### Finding the pressure at which C (diamond) reaches a target lattice parameter a

For C (diamond), the aim is to find the pressure at which the lattice parameter a comes to 3.5522 Å, within 0.0020 Å, using r2SCAN calculations in VASP 6.6.1. Within this work, runs are possible at 0, 3, 6, 9 and 12 GPa and at no other settings.

First, 0 GPa is tried, giving 3.5633 Å. It is known that pressure usually shortens the lattice parameters. With the present value too high, the next run therefore uses 3 GPa, which yields 3.5555 Å. The direction was right but the step too small, so the run continues further at 6 GPa, which yields 3.5478 Å. Between the neighbouring settings 3 GPa and 6 GPa, the results bracket the target of 3.5522 Å without either falling inside the tolerance. The search therefore finds no suitable setting. Closest is 3 GPa, which gives 3.5555 Å, and a straight line between the two results meets the target at about 4.3 GPa.